This section describes a search among 8 films with (100) faces that contain oxygen for an ionisation energy of 4.8 eV, with a tolerance of 0.1 eV. Calculations are performed with r2SCAN+D4 in the unnamed code, one candidate at a time. The following table lists the mean nearest-neighbour distance of every candidate, as known from earlier calculations.

```
candidate       crystal structure    film  mean nearest-neighbour distance (Å)
Ba2Cu2O3(100)                C2/m  12.9 Å                                 1.98
MgZn4O5(100)                 C2/m  13.0 Å                                 2.00
SrCu2O3(100)                 Pmmn   8.0 Å                                 1.98
Ba2Sr2P2O(100)             I4/mmm   4.8 Å                                 2.78
KAg2AsO4(100)               I-42m   8.8 Å                                 1.96
LaBiTeO2(100)                I4mm   4.0 Å                                 2.35
Zn2GaNO2(100)              Cmc2_1   4.8 Å                                 1.89
ThSiO4(100)              I4_1/amd  10.7 Å                                 1.74
```

For films with (100) faces that contain oxygen, it is known from earlier results that a larger mean nearest-neighbour distance is mostly accompanied by a lower ionisation energy. This trend is used to select the next candidate.

The calculation of ThSiO4(100) is carried out first and gives 7.1 eV.

The last result exceeds the target. A candidate with a larger mean nearest-neighbour distance is therefore calculated: LaBiTeO2(100) (2.35 Å), which yields 4.6 eV.

A smaller mean nearest-neighbour distance is sought in the next candidate because the last result lies below the target. This leads to MgZn4O5(100), with 2.00 Å, which gives 4.8 eV.

This crystal is therefore accepted as the one looked for, and the search is concluded.